Calculations with PET-OMAD-S in UPET 0.3.1 are used to identify which of 14 crystals with the cubic Laves structure has a maximum zone-centre phonon frequency without LO shift of 343 cm⁻¹, to within 9 cm⁻¹. They are done one candidate at a time. The following table gives the known mean atomic mass of every candidate.

\begin{tabular}{lr}
\hline
candidate & mean atomic mass (u) \\
\hline
ScPt2 & 145.04 \\
TaV2 & 94.28 \\
LaAl2 & 64.29 \\
LaMg2 & 62.51 \\
NaPt2 & 137.72 \\
SrRh2 & 97.81 \\
CaPd2 & 84.31 \\
MgPt2 & 138.16 \\
NaBi2 & 146.98 \\
SrPd2 & 100.15 \\
ScNi2 & 54.11 \\
V2W & 95.24 \\
Au2Pb & 200.38 \\
BaPt2 & 175.83 \\
\hline
\end{tabular}

In earlier results for crystals with the cubic Laves structure, the mean atomic mass and the maximum zone-centre phonon frequency without LO shift mostly move in opposite directions: a higher mean atomic mass goes with a lower maximum zone-centre phonon frequency without LO shift. This is used to select the next candidate. Starting with SrPd2, the maximum zone-centre phonon frequency without LO shift is found to be 219 cm⁻¹. Too low. We move to a lower mean atomic mass and take ScNi2, whose mean atomic mass is 54.11 u. The result is 338 cm⁻¹. With this value the target of 343 cm⁻¹ is met within the tolerance, and this crystal is taken as the one sought.